To find which of 11 crystals that contain iron has a density of 11.80 g/cm³ within 0.30 g/cm³, I calculated the candidates one by one with MACE-MPA-0 in MACE. Each candidate's mean atomic mass is known in advance, as shown in the table below.

<table>
<tr><th>candidate</th><th>mean atomic mass (u)</th></tr>
<tr><td>Be2Fe (P6_3/mmc)</td><td>24.6</td></tr>
<tr><td>Fe3Ni2Pt (Pmma)</td><td>80.0</td></tr>
<tr><td>FeNiPt (P3m1)</td><td>103.2</td></tr>
<tr><td>MnFe2Pt (P-6m2)</td><td>90.4</td></tr>
<tr><td>FeTeS (P2_1/c)</td><td>71.8</td></tr>
<tr><td>FeNi9PdPt (P4mm)</td><td>73.8</td></tr>
<tr><td>FeNi2S4 (spinel)</td><td>43.1</td></tr>
<tr><td>Fe3Co2Ni7 (P-4m2)</td><td>58.0</td></tr>
<tr><td>FeSbO4 (Cmmm)</td><td>40.3</td></tr>
<tr><td>MnFe4CoNi2 (P4/mmm)</td><td>56.8</td></tr>
<tr><td>ZrFe2Si2 (I4/mmm)</td><td>51.8</td></tr>
</table>

I picked the next candidate using a trend seen in earlier results for crystals that contain iron, where those with a higher mean atomic mass mostly also have a higher density.

Starting with FeNiPt, I obtain 12.95 g/cm³. The value is above the target. Moving to a lower mean atomic mass, I calculated MnFe2Pt, whose mean atomic mass is 90.4 u, and found 11.81 g/cm³. The calculation for MnFe2Pt gives 11.81 g/cm³, which meets the target of 11.80 g/cm³.